The goal is the pressure at which Si7Ge (Cmm2) has a lattice parameter b of 9.564 Å, to within 0.009 Å. Runs use GFN1-xTB in tblite. Settings available for runs: 0, 1.5, 3 and 4.5 GPa. Intermediate values are not covered.

A first run at 0 GPa yields 9.695 Å. The current result is too high, and pressure usually shortens the lattice parameters. The search therefore moves to 3 GPa and obtains 9.565 Å. This is within the tolerance, so the search ends.